Using HSE06 in the unnamed plane-wave code, we calculate the electron affinity of 16 films that contain oxygen one by one until a value of 2.2 eV, within 0.1 eV, is found. The geometries entering these calculations had been relaxed with PBE.

The following table lists the band gap of the candidates, taken from earlier calculations.

| candidate | crystal structure | film | band gap (eV) |
|---|---|---|---|
| GdScO3(100) | Pnma | 11.5 Å | 4.6 |
| TiO2(010) | Pbca | 13.9 Å | 3.8 |
| ScAlMgO4(11-20) | R3m | 6.5 Å | 5.1 |
| ScInO3(11-20) | R3c | 10.9 Å | 3.3 |
| MgSnO3(11-20) | R-3 | 5.3 Å | 3.5 |
| Sr2HfSnO6(100) | I4/m | 11.5 Å | 4.2 |
| KSbO3(11-20) | R-3 | 11.0 Å | 3.9 |
| Mg2TiSiO6(0001) | – | 9 Å, Si at the surface | 5.1 |
| SnO2(100) | P4_2/nmc | 10.8 Å | 1.6 |
| RbBiO2(001) | C2/c | 5.0 Å | 3.5 |
| In2WO6(001) | P4_2/mnm | 19.3 Å | 2.7 |
| TiZnO3(010) | Pna2_1 | 10.2 Å | 4.2 |
| Al2O3(100) | Pbcn | 10.6 Å | 5.6 |
| AlInO3(11-20) | R3c | 10.4 Å | 3.2 |
| InCuO2(11-20) | R-3m | 10.1 Å | 1.4 |
| MgCd3O4(010) | Cm | 8.9 Å | 2.2 |

The choice of candidates follows a trend from earlier results for films that contain oxygen: a larger band gap mostly comes with a smaller electron affinity.

We start with ScAlMgO4(11-20), which gives 1.7 eV.

To raise the result, we select GdScO3(100), with a smaller band gap of 4.6 eV. Its value is 2.1 eV.

It is the crystal that was looked for, and the search ends here.